# Search among crystals that contain tin for a crystal with a given shear modulus

To find a shear modulus of 49.76 GPa within 3.00 GPa among 11 crystals that contain tin, candidates are calculated one at a time with PBE in the unnamed code. Previously calculated mean nearest-neighbour distances of the candidates are given in the table below.

| candidate | mean nearest-neighbour distance (Å) |
|---|---|
| Si5Sn (P3m1) | 2.4011 |
| SiGe2SnO8 (Pm) | 1.8816 |
| SrSn2PbO6 (Fm-3m) | 2.2281 |
| BaSnSO2 (P4/mmm) | 2.3929 |
| GeSnC2 (R3m) | 2.0421 |
| Ba3ZrSn2O9 (P-3m1) | 2.2618 |
| Ge3SnTe2S2 (Pm) | 2.6533 |
| Si10SnC (Cm) | 2.2402 |
| Sn3Se2S (Immm) | 2.9672 |
| CoAuSn8 (C222) | 2.7288 |
| MgZn3Sn2O8 (R-3m) | 2.0323 |

Since earlier results for crystals that contain tin show that a larger mean nearest-neighbour distance mostly goes with a lower shear modulus, the choice follows this trend.

For the first candidate, Sn3Se2S, the shear modulus is 29.14 GPa. Too low. The next candidate has a smaller mean nearest-neighbour distance: CoAuSn8, at 2.7288 Å, gives 26.96 GPa. Against the rule of thumb, CoAuSn8 moved the result away from the target. The mean nearest-neighbour distance is evidently not the only factor, and the search goes on. Since the result is too low, we turn to a smaller mean nearest-neighbour distance and take Si5Sn (2.4011 Å). It gives 48.17 GPa. The search therefore ends here, with this crystal as the one sought.